# Biaxial strain in the (001) plane as a control on the strain normal to the plane of BaFeCoAs2 (I-4m2)

We ask at which biaxial strain in the (001) plane the strain normal to the plane of BaFeCoAs2 (I-4m2) reaches 2.28 %, within 0.20 %, and answer this with calculations using PBEsol in GPAW. We restrict the runs to -2, -1, +1 and +2 %, and no intermediate settings are computed.

A first run at +2 % returns -2.23 %. The current result is too low, and a crystal that is stretched in a plane usually gets thinner across it. The next run therefore uses -1 % and yields 1.09 %. A linear estimate places the target at about -2.1 %. Taking the nearest available setting, -2 %, we obtain 2.22 %. With this result inside the tolerance, the search concludes.